The strain along [001] under uniaxial stress at which RuB2 (Pmmn) attains a prescribed volume per atom

We determine the strain along [001] under uniaxial stress for which the volume per atom of RuB2 (Pmmn) comes to 8.970 Å³, within 0.006 Å³, by a sequence of calculations with MACE-MPA-0 in MACE 0.3.16. At settings other than -1, 0, +1 and +2 %, no runs could be done.

The first run, at 0 %, gives 8.889 Å³.

It is known that stretching a crystal usually gives it more volume. With the current value too low, the search therefore moves to +2 %, where the result is 8.973 Å³.

Since this value satisfies the tolerance, the search terminates after two runs.

The interpolated setting for exactly 8.970 Å³ is about +1.93 %.